This part of the data set asks at which biaxial strain in the (100) plane the energy of the first bright exciton of AsOF (Cc) reaches 4.359 eV, within 0.005 eV. The answer comes from calculations with HSE06+BSE in VASP 6.6.1. All crystal structures in this set come from an earlier relaxation with HSE06+D3. Within this data set, results can only be looked up at 0, +1, +2 and +3 %.

At 0 %, the first calculation gives 4.418 eV. The first run used a setting at one end of the available range, and its value came out too high. Only settings on one side of it remain, so the next run uses +2 %. It gives 4.360 eV. The result is within the tolerance, so the search stops here.